## Selecting one of the films that contain titanium by its work function

The search covered 9 films that contain titanium, and the aim was a work function of 3.90 eV, within 0.03 eV. The work function was obtained for each candidate in turn with LDA in CP2K 2026.2.

The mean nearest-neighbour distance of each candidate was known from earlier calculations and is listed in the following table.

```
candidate       crystal structure    film  mean nearest-neighbour distance (Å)
Ti2N(001)                I4_1/amd   8.9 Å                               2.0255
TiGe2(010)                   Fddd   8.5 Å                               2.5492
TiCu(001)                  P4/nmm  11.7 Å                               2.5322
Ti4CN3(010)                  C2/m   7.5 Å                               2.0069
Ti5VN6(100)                  C2/m   6.3 Å                               2.0134
TiSi2(001)                   Fddd  10.7 Å                               2.4864
Ti2SiGe(100)                 C2/m   6.5 Å                               2.5851
ZrTiMo2C4(010)               C2/m   4.6 Å                               2.0652
Ti2C(001)                   Fd-3m   6.4 Å                               2.0470
```

Earlier results for films that contain titanium had shown that those with a larger mean nearest-neighbour distance mostly had a larger work function, and this guided the choice.

For TiCu(001), the first candidate, the work function was 3.97 eV.

As the value was above the target, TiSi2(001) was calculated next, having a smaller mean nearest-neighbour distance, 2.4864 Å. It gave 3.90 eV.

With this, the crystal in question had been found, and the search concluded.